This section describes how I searched for the strain along [010] under uniaxial stress at which the density of TaNbCN (Pmm2) equals 10.929 g/cm³ within 0.010 g/cm³, with calculations at the PET-OMat-S level in UPET. Only 0, +1, +2 and +3 % can be used as settings.

Starting at 0 %, I obtain 10.991 g/cm³. I found the value to be too high. As stretching a crystal usually lowers its density, the next setting to try was +1 %, and it gave 10.931 g/cm³. That is close enough to the target of 10.929 g/cm³, and no further runs were needed.